For ZnBeGe2N4 (I-4), we look for the pressure at which the density equals 5.707 g/cm³ within 0.008 g/cm³. Each run uses PBEsol in the unnamed plane-wave code. We can run the calculation only at 0, 1.5, 3 and 4.5 GPa.

We start the search at 1.5 GPa, which gives 5.645 g/cm³. The value so far is too low. Since pressure raises the density, the next run moves to 4.5 GPa, which gives 5.729 g/cm³. Since the target falls between the values at 1.5 GPa and 4.5 GPa, the next run goes to 3 GPa, which lies between them. We obtain 5.687 g/cm³. The settings 3 GPa and 4.5 GPa are neighbours, and the target 5.707 g/cm³ lies between their results, yet neither result falls within the tolerance. The closer of the two is 3 GPa, with 5.687 g/cm³. A straight line between the two results reaches the target at about 3.7 GPa.

The following table lists every run described above, in the order in which it was made.

<table>
<tr><th>pressure (GPa)</th><th>density (g/cm³)</th></tr>
<tr><td>1.5</td><td>5.645</td></tr>
<tr><td>4.5</td><td>5.729</td></tr>
<tr><td>3</td><td>5.687</td></tr>
</table>